To find out at which strain along the line at right angles to a shortest lattice vector under uniaxial stress the ionisation energy of V2MoSiO10 (single layer) equals 8.310 eV within 0.005 eV, a series of PBEsol runs was made in VASP 6.6.1. The available runs cover 0, +0.75, +1.5 and +3 %, and nothing in between or beyond.

We start at 0 %, which gives 8.325 eV. An extreme setting was tried first. The value there is too high. Only one direction is left open. Setting +1.5 % is run next. It yields 8.275 eV.

Drawing a straight line through the last two results puts the target near +0.45 %. The nearest setting we can use is +0.75 %, with a result of 8.300 eV. The results for 0 % and +0.75 % bracket the target of 8.310 eV, and there is no setting between them. Neither is within the tolerance, so the search stops without a match. The nearest result is 8.300 eV, from +0.75 %. Connecting the two results by a straight line, the target is met at about +0.45 %.